Finding a given electron affinity among films with (110) faces that contain oxygen

Search among 11 films with (110) faces that contain oxygen for an electron affinity of 4.975 eV (tolerance 0.100 eV). Each candidate run separately, HSE06@PBE in GPAW. Crystal structures were relaxed with PBE before these calculations. Band gap for each candidate, from earlier calculations:

```
candidate	crystal structure	film	band gap (eV)
Si4SeO7(110)	–	12 Å, Se at the surface	3.83
HfO2(110)	I4_1/amd	5.7 Å	5.42
AgIO4(110)	I-42m	11.1 Å	2.17
Na2HgO2(110)	I4/mmm	9.8 Å	3.34
Y2Si2SO6(110)	–	11 Å, S at the surface	5.42
Si5S8O2(110)	–	10 Å, O at the surface	4.40
InHO2(110)	Pmn2_1	13.6 Å	2.82
Ge2N2O(110)	Imm2	11.8 Å	2.91
HfSiO4(110)	I4_1/amd	11.7 Å	6.27
Ta2O5(110)	Cmmm	14.9 Å	4.13
Na5La3Lu2O10(110)	–	8 Å, Lu at the surface	3.55
```

For films with (110) faces that contain oxygen, earlier results give a trend: where the band gap is larger, the electron affinity is mostly smaller. The choice of candidates follows this.

First candidate: Si4SeO7(110). Electron affinity: 3.482 eV.

To bring the result up, AgIO4(110) is calculated next, with a smaller band gap of 2.17 eV. It gives 5.934 eV.

Estimate by straight line: band gap ≈ 2.82 eV. Next InHO2(110) (2.82 eV): 4.980 eV.

Accepted as the crystal looked for. Total: three runs.